Among 13 crystals of two elements, one with a mean nearest-neighbour distance of 1.975 Å within 0.030 Å is the goal. We compute the mean nearest-neighbour distance candidate by candidate with vdW-DF-C09 in SIESTA.

The table below lists the mean atomic mass of each candidate, which is already known.

```
candidate,structure,mean atomic mass (u)
VZn3,Cu3Au type,61.77
Ni4N,Pm-3m,49.76
SiTe2,CdI2 type,94.43
Al2Ru,I4/mmm,51.68
GaS,P6_3mc,50.89
AuBr,P4_2/ncm,138.44
AlN,P-6m2,20.49
PdBi2,I4/mmm,174.79
BaSi2,CdI2 type,64.50
TiO2,Pa-3,26.62
Si3Ge5,R3m,55.93
AlP,zinc blende,28.98
Ga2Au,antifluorite,112.14
```

Earlier results indicate that, within crystals of two elements, the mean nearest-neighbour distance is mostly larger where the mean atomic mass is higher. This trend guides the selection.

A calculation for VZn3, the first candidate, yields 2.652 Å.

Since the value is too high, the search moves to AlN, whose mean atomic mass is lower at 20.49 u. Its result is 1.835 Å.

From the last two results, a linear estimate places the target at a mean atomic mass of about 27.56 u. We choose TiO2, whose mean atomic mass of 26.62 u is nearest, and obtain 1.982 Å.

This crystal is the one the search looks for, so the search ends.